Screening crystals that contain indium by effective hole mass

Of 14 crystals that contain indium, I want the one whose effective hole mass is 0.443 mₑ, within 0.030 mₑ. Calculations with r2SCAN in VASP are done for one candidate at a time. All structures had first been relaxed using PBEsol. Below, the candidates are listed with their minimum direct gap, taken from earlier calculations.

```
candidate           minimum direct gap (eV)
YSc2InN4 (I-4m2)                       1.16
Al2InB5N8 (I-4m2)                      3.59
AlGaInAs3 (Cm)                         1.07
Y2InN3 (I4/mmm)                        1.22
Sc5Al2InN8 (I-4m2)                     2.87
YInPb2Se5 (Cmc2_1)                     1.68
Ga3In2As3P2 (Imm2)                     0.78
Al3In4As4P3 (R3m)                      0.98
Al2GaInS6 (P-3m1)                      1.58
AlGaInP3 (Imm2)                        1.89
BaInAs (P3m1)                          0.95
AlInSbP (P-4m2)                        0.55
ScGaInN3 (P3m1)                        2.29
YSc6InN8 (C2/m)                        0.77
```

Earlier results for crystals that contain indium show that those with a larger minimum direct gap mostly have a larger effective hole mass. This guides the choice of the next candidate.

Sc5Al2InN8 is calculated first and gives 2.269 mₑ.

The result is above the target. I turn to a crystal with a smaller minimum direct gap, AlInSbP (0.55 eV), which gives 0.173 mₑ.

A linear estimate from the last two results gives a minimum direct gap of about 0.85 eV. The closest remaining candidate is Ga3In2As3P2 (0.78 eV). Its result is 0.134 mₑ.

Ga3In2As3P2 does not follow the rule of thumb: its result moved away from the target. So minimum direct gap is not the whole story. The search goes on. Since the value is too low, a larger minimum direct gap is needed. Y2InN3 has 1.22 eV and gives 0.408 mₑ.

That is too low, so the next candidate should have a larger minimum direct gap: Al2GaInS6, with 1.58 eV. It gives 0.425 mₑ.

The search is complete after five runs, since this crystal is the one that was looked for.